## How biaxial strain in the (0001) plane controls the volume per atom of SiSn3O8 (R-3)

At what biaxial strain in the (0001) plane does the volume per atom of SiSn3O8 (R-3) reach 10.19 Å³, within 0.02 Å³? Calculations with PBEsol in GPAW answer this. Only a limited set of settings is available. It consists of 0, +0.8, +1.6 and +2.4 %.

The first run, at 0 %, gives 10.08 Å³. We know that stretching a crystal usually gives it more volume. The current value is too low. This points to +0.8 % as the next setting. The result is 10.20 Å³. This is within the tolerance. The search ends. Between the runs, an interpolation puts exactly 10.19 Å³ at about +0.733 %.